### Which pressure brings the volume per atom of CuPd (CsCl type) to a set value

The task is to find the pressure at which the volume per atom of CuPd (CsCl type) reaches 13.37 Å³, within 0.05 Å³. We answer it with EAM calculations in LAMMPS. Calculations are available only at 0, 3, 6 and 12 GPa, so the answer has to be chosen from among these settings.

A first calculation at 0 GPa yields 13.65 Å³.

We know that pressure lowers the volume per atom. With the value so far too high, this tells us to continue with 6 GPa, and that run yields 13.08 Å³.

A straight line through the last two runs reaches the target at about 2.9 GPa. The nearest available setting is 3 GPa, which gives 13.37 Å³.

The result agrees with 13.37 Å³ to within the tolerance, and no further runs are needed.